Question: at which share of Ca replaced by Zn does the volume per atom of CaO (rock salt) reach 12.9 Å³, within 0.2 Å³? Answered by calculations with rigid-ion Morse in LAMMPS 22 Jul 2025. Only the following settings are open for runs: 0, 25, 50 and 75 %.

The first calculation, at 0 %, yields 13.6 Å³. The starting setting was the end of the available range, and its value was too high. The search can move in one direction only. Next: 50 %, giving 11.8 Å³. A linear estimate gives about 19 %. Run at 25 %, nearest possible: 12.8 Å³. That meets the target 12.9 Å³ within tolerance. Search stopped after three runs.